At what share of Sb replaced by As does the lattice parameter a of BSb (zinc blende) come to 5.12 Å, within 0.02 Å? I answered this with PBEsol calculations in Quantum ESPRESSO. The calculations were limited to the settings 0, 25, 50, 75 and 100 %. Any answer therefore refers to one of these values rather than to a point in between.

A first run was made at 0 %, and the result is 5.22 Å. The first run used the setting at one end of the available range, and the value it gave was too high. This meant that only the settings on one side of it were left to try, so the next run used 25 %, which gave 5.12 Å. The result is within the tolerance of the target, so the search finished after two runs.